The aim is to find the biaxial strain in its plane that brings the band gap of Sb2Te2Se (single layer) to 0.756 eV, within 0.007 eV. This is done by a sequence of calculations with PBEsol in GPAW 26.7.0. The settings open to calculation are restricted to -1, -0.5, 0, +0.5 and +1 %.

A value of 0.804 eV results from the first run, at 0 %. The result lies above the target, and one run does not indicate the direction of change. A second run is therefore made at +0.5 %, giving 0.758 eV. Since this falls within the tolerance, the search is complete, two runs having been made.